Goal: pick, from 9 crystals that contain boron, a crystal with a density of 5.121 g/cm³ within 0.100 g/cm³. The density comes from PBEsol runs in Quantum ESPRESSO, one candidate at a time.

The following table gives the mean atomic mass of every candidate.

```json
[
  {"candidate": "B4SbP3 (P-43m)", "mean atomic mass (u)": 32.24},
  {"candidate": "TiB2 (P6/mmm)", "mean atomic mass (u)": 23.16},
  {"candidate": "AlB3N4 (P-43m)", "mean atomic mass (u)": 14.43},
  {"candidate": "Al2BAs3 (I-4m2)", "mean atomic mass (u)": 48.26},
  {"candidate": "Ga2BSb3 (P3m1)", "mean atomic mass (u)": 85.92},
  {"candidate": "Ba2CaB2O6 (C2/m)", "mean atomic mass (u)": 39.30},
  {"candidate": "LiBe2BO3F2 (R32)", "mean atomic mass (u)": 13.53},
  {"candidate": "InBSb2 (P-4m2)", "mean atomic mass (u)": 92.29},
  {"candidate": "Zr2TaB6 (R-3m)", "mean atomic mass (u)": 47.58}
]
```

Among crystals that contain boron, those with a higher mean atomic mass mostly have a higher density, according to earlier results. We use this to choose the next candidate. The first candidate is LiBe2BO3F2, with a density of 2.363 g/cm³. That is too low, so the next candidate has a higher mean atomic mass: Al2BAs3, at 48.26 u. It gives 4.083 g/cm³. The value undershoots, so we select Ga2BSb3, whose mean atomic mass of 85.92 u is higher. This gives 5.761 g/cm³. After three runs, the search stops with no hit. The rule that guides it points to a mean atomic mass from 48.26 u to 85.92 u, and the remaining candidates all lie outside that window. Ga2BSb3 comes closest, with 5.761 g/cm³.